**Ba2SiO4 (Pnma): minimum direct gap controlled by pressure**

The question is which pressure gives Ba2SiO4 (Pnma) a minimum direct gap of 5.08 eV, allowing 0.01 eV. It is settled by PBE calculations in SIESTA 5.4.2. All structures were first relaxed with PBEsol. The data cover the settings 0, 1.5, 3 and 6 GPa and no others.

The search begins at 0 GPa, with a result of 4.98 eV. Too low a value at the very first setting, which lies at one end of the range, leaves settings on one side only. Of these, 1.5 GPa is tried next and gives 5.03 eV. A straight line through the last two runs reaches the target at about 3.0 GPa. The nearest available setting is 3 GPa, which gives 5.08 eV. Here the result is close enough to 5.08 eV to fall within the tolerance, which ends the search.